**Screening crystals of space group I4/mmm for a given basal-plane phonon-limited resistivity at 300 K**

The question here is which of 13 crystals of space group I4/mmm has a basal-plane phonon-limited resistivity at 300 K of 20.2 μΩ cm, within 1.0 μΩ cm. The basal-plane phonon-limited resistivity at 300 K was calculated with PBEsol in the unnamed plane-wave code, for one candidate at a time.

Earlier calculations give the Drude plasma energy of every candidate. These values are collected in the table below.

```
candidate  Drude plasma energy (eV)
BaRh2As2                       4.14
LaRh2Si2                       4.00
Ta2AgRu                        5.79
Pt2Sn                          7.51
PdPt3                          6.95
W2Mo                           7.89
Al3Ag                         10.15
LuCu2Si2                       4.86
AgRu3                          6.22
Hf2TiC3                        3.17
AuPt2                          6.35
Cu2Ag                          8.55
YNi2P2                         4.19
```

Among crystals of space group I4/mmm, a higher Drude plasma energy mostly goes with a lower basal-plane phonon-limited resistivity at 300 K, according to earlier results. This guides which candidate to try next.

The first candidate is Ta2AgRu, whose basal-plane phonon-limited resistivity at 300 K comes out as 25.1 μΩ cm.

This is too high, so the next candidate should have a higher Drude plasma energy. We chose PdPt3, with a Drude plasma energy of 6.95 eV, which gives 10.1 μΩ cm.

The linear estimate based on the last two results is a Drude plasma energy of about 6.17 eV. We therefore calculated AgRu3, whose Drude plasma energy of 6.22 eV is the closest among those left, and obtained 20.0 μΩ cm.

The search is complete: this is the crystal being looked for.